For Se (Pm-3m), the mean nearest-neighbour distance should reach 2.7501 Å, give or take 0.0020 Å. The setting varied is the biaxial strain in the (001) plane, and each run uses PBEsol in Quantum ESPRESSO. Runs are available only at the following settings: 0, +1.2, +2.4 and +3.6 %.

At +3.6 %, the starting point, the result is 2.7318 Å. Since the first value, taken at one end of the available settings, was too low, the remaining candidates all lie on a single side. Next comes +2.4 %, and it gives 2.7501 Å. The result lies within the tolerance, and the search is finished.